The task is to find a crystal among 13 crystals of space group Pmmm whose longitudinal speed of sound is 3.12 km/s. A deviation of 0.06 km/s is allowed. We calculate one candidate after another with PET-OMat-S in UPET.

The following table gives the known mean atomic mass of every candidate.

| candidate | mean atomic mass (u) |
|---|---|
| NbW2Mo | 139 |
| HfTiGa4 | 84 |
| MnFe3Co2Pt2 | 91 |
| MnCoNiPd | 70 |
| NiPtIr2 | 160 |
| Ti2GaRh | 67 |
| FeCo2Ni | 58 |
| FeCoPdRh | 81 |
| Zr2TiMoB8 | 34 |
| CaLaSn5Pb | 122 |
| MnCoPdPt | 104 |
| MnFe2Co2Ni7 | 58 |
| Al4NiIr2Ru | 82 |

The choice is guided by earlier results for crystals of space group Pmmm. In those, the mean atomic mass and the longitudinal speed of sound mostly move in opposite directions. A higher mean atomic mass therefore points to a lower longitudinal speed of sound.

Ti2GaRh is calculated first. Its longitudinal speed of sound is 5.13 km/s. The last result is too high. We therefore try CaLaSn5Pb, whose mean atomic mass of 122 u is higher. This gives 3.13 km/s. The value agrees with 3.12 km/s within the tolerance. So this crystal is the one we wanted.